This section seeks, among 11 films that contain copper, a crystal whose ionisation energy equals 6.494 eV to within 0.090 eV, with each candidate calculated in turn using HSE06 as implemented in VASP 6.6.1. The geometries were not relaxed anew here, but taken from an earlier relaxation with r2SCAN. For each of the candidates, the band gap is known from previous calculations, as summarised in the table that follows.

```
candidate         crystal structure    film  band gap (eV)
CuSi2N3(110)                 Cmc2_1   4.7 Å           4.25
CuSiAsS(11-20)                  R3m   9.4 Å           1.01
SrCuSb(11-20)              P6_3/mmc   6.7 Å           0.98
Rb2CuBr2Cl2(001)               Cmce   3.6 Å           2.69
Cu2S(001)                  P4_32_12   7.8 Å           2.09
CuI(110)                zinc blende  12.6 Å           2.91
CuBr(110)               zinc blende   8.1 Å           2.89
NaCuSe(100)                  P4/nmm  10.1 Å           1.11
LaCuSeO(100)                 P4/nmm   4.0 Å           2.08
CuCl(110)               zinc blende   3.8 Å           3.10
InCd2CuS4(100)                I-42m  11.3 Å           1.90
```

The choice of candidates is guided by earlier results for films that contain copper, in which the ionisation energy is mostly higher where the band gap is larger. The first crystal calculated is NaCuSe(100), which gives 4.196 eV. The result lies below the target, so the next candidate should have a larger band gap. This is CuCl(110), whose band gap is 3.10 eV, and it yields 5.834 eV. Drawing a straight line through the two most recent results places the target near a band gap of 3.90 eV, so CuSi2N3(110), the closest of those left at 4.25 eV, is calculated next and yields 6.435 eV. The search therefore ends with this crystal, which matches the target of 6.494 eV after three runs.